The aim is to find the biaxial strain in its plane at which the film height of TaMoS4 (single layer) reaches 3.027 Å, within 0.005 Å. This is determined by calculations with PET-OMat-S in UPET 0.3.1. Only the settings 0, +1.5, +3 and +4.5 % can be used for the runs.

Starting at +3 % gave 3.055 Å. Being above the target, this value calls for a second run to show which way to go. At 0 %, 3.118 Å was obtained. A straight line through the last two runs reaches the target at about +4.3 %. The nearest available setting, +4.5 %, gave 3.027 Å. The required value of 3.027 Å is reproduced within the tolerance. No further settings were tried.